Among 8 crystals that contain carbon, one with an elastic constant C44 of 179.7 GPa to within 5.0 GPa was sought. Candidates were calculated one at a time with MACE-MPA-0 in MACE.

For reference, the table below lists the formation energy of all candidates, taken from earlier calculations.

| candidate | formation energy (eV/atom) |
|---|---|
| CaZrB4C4 (P4/m) | -0.32 |
| HfNbAl4C5 (R3m) | -0.35 |
| Zr3NbC2N2 (R-3m) | -1.26 |
| TaNbVC3 (P3m1) | -0.50 |
| AlW4C3 (P6_3/mmc) | 0.05 |
| Mg2Sc6C (Fm-3m) | -0.19 |
| CrMoCN (P3m1) | -0.21 |
| YNbC2 (R-3m) | -0.47 |

Among crystals that contain carbon, a higher formation energy has mostly gone with a lower elastic constant C44 in earlier results, and the choice of candidates follows this trend.

For Mg2Sc6C, the first candidate, the result is 46.8 GPa. Since the value is below the target, the next choice is Zr3NbC2N2, whose formation energy is lower at -1.26 eV/atom. The result is 182.2 GPa. This crystal is therefore the one sought, and the search ends here.